This section determines the share of Ti replaced by Sn for which the lattice parameter a of BaTiO3 (R3m) is 5.8573 Å within 0.0090 Å. All runs use MACE-MPA-0 in MACE 0.3.16. Runs are available at 0, 25, 50, 75 and 100 % and at no intermediate or further settings.

The first run, at 50 %, gives 5.8186 Å. The result is too low. A second run at 25 % is needed to see the direction of the change and gives 5.7869 Å. The straight line through the two most recent results crosses the target at about 81 %. At 75 %, the nearest setting available, the result is 5.8595 Å. Since this is close enough to 5.8573 Å, the search is complete.